## Identifying a crystal with a prescribed transverse speed of sound among crystals of space group P-31m

To find a crystal among 11 crystals of space group P-31m whose transverse speed of sound equals 3.382 km/s within 0.060 km/s, we calculated the transverse speed of sound candidate by candidate using r2SCAN in the unnamed plane-wave code. The known values of the mean atomic mass for the candidates are collected in the following table.

| candidate | mean atomic mass (u) |
|---|---|
| Ni2Ir7 | 163 |
| W2N | 127 |
| Co7Ni2 | 59 |
| Mn2FeC6N6 | 21 |
| MgNi5Te6 | 90 |
| Cr2N | 39 |
| Ni2Rh7 | 93 |
| Mn2N | 41 |
| BaNb2O6 | 47 |
| Mn2FeP6C6 | 28 |
| Mo2N | 69 |

For crystals of space group P-31m, a higher mean atomic mass has mostly been found alongside a lower transverse speed of sound in earlier results, which informed the order in which candidates were examined.

1. For the first candidate, BaNb2O6, we obtain a transverse speed of sound of 2.677 km/s.
2. As the value lies below the target, the search continued with Mn2FeC6N6, which has a lower mean atomic mass of 21 u and gives 3.428 km/s.

This crystal is therefore the one sought, and the search ended after two runs.